We look for the share of Cu replaced by Ag at which Mg3Cu5 (C222) has a lattice parameter b of 8.10 Å, within 0.03 Å. The runs use PET-OMAD-S in UPET. The set of settings for which results can be obtained is limited to 0, 40, 60, 80 and 100 %.

A first calculation at 0 % returns 7.85 Å. The first run, made at the end of the available range, gave too low a value. This leaves the settings on one side only. Of these, 60 % is next, and it yields 8.39 Å.

The linear estimate from the last two runs is about 28 %. The next run is at the nearest setting, 40 %, and gives 8.12 Å. This meets the target 8.10 Å within the tolerance. The search ends, having taken three runs.

The following table gives all runs in chronological order.

<table>
<tr><th>share replaced (%)</th><th>b (Å)</th></tr>
<tr><td>0</td><td>7.85</td></tr>
<tr><td>60</td><td>8.39</td></tr>
<tr><td>40</td><td>8.12</td></tr>
</table>